Out of 13 crystals that contain phosphorus, we want the one with a density of 7.8 g/cm³, give or take 0.3 g/cm³. Each candidate gets its own PBEsol run in GPAW. The table lists the mean atomic mass for each candidate. We have those numbers already.

```json
[
  {"candidate": "Ta2NbPC2", "structure": "Pm", "mean atomic mass (u)": 85},
  {"candidate": "Y2BiP3", "structure": "P-6m2", "mean atomic mass (u)": 80},
  {"candidate": "Zn3Al3AsP2S3", "structure": "Cm", "mean atomic mass (u)": 43},
  {"candidate": "TaNb3P4", "structure": "Cc", "mean atomic mass (u)": 73},
  {"candidate": "OsAsP", "structure": "Pmn2_1", "mean atomic mass (u)": 99},
  {"candidate": "TaWMo4P6", "structure": "Pmm2", "mean atomic mass (u)": 78},
  {"candidate": "SiPbP2", "structure": "P3m1", "mean atomic mass (u)": 74},
  {"candidate": "CaFe2AsP", "structure": "I4mm", "mean atomic mass (u)": 52},
  {"candidate": "Al3In3P2N4", "structure": "P3m1", "mean atomic mass (u)": 45},
  {"candidate": "KMgP", "structure": "P4/nmm", "mean atomic mass (u)": 31},
  {"candidate": "In4As3P", "structure": "Pmm2", "mean atomic mass (u)": 89},
  {"candidate": "Li2PbSbP", "structure": "P4mm", "mean atomic mass (u)": 75},
  {"candidate": "TaVP2", "structure": "Imm2", "mean atomic mass (u)": 73}
]
```

In crystals that contain phosphorus, earlier results link the two. A higher mean atomic mass mostly means a higher density. We let that steer the choice. First candidate: CaFe2AsP. Result: 5.7 g/cm³. The value is too low, so we move to a higher mean atomic mass. We take TaNb3P4 (73 u) and get 7.8 g/cm³. So this is the crystal we were looking for.